K2PtCl6 (Fm-3m): minimum direct gap controlled by thickness of a film with (110) faces

To locate the thickness of a film with (110) faces that brings the minimum direct gap of K2PtCl6 (Fm-3m) to 4.5 eV (tolerance 0.1 eV), we carried out a series of PBE0@PBE calculations with GPAW. The structures entering these calculations had been optimized with PBEsol. Calculations are available only at the following settings: 3.4, 6.9, 10.3 and 13.7 Å.

We began at 10.3 Å, which yields 4.0 eV. This lies below the target. A second run at 3.4 Å, needed to determine the direction of change, yields 4.5 eV. The tolerance is thus satisfied, and the search terminates after two runs.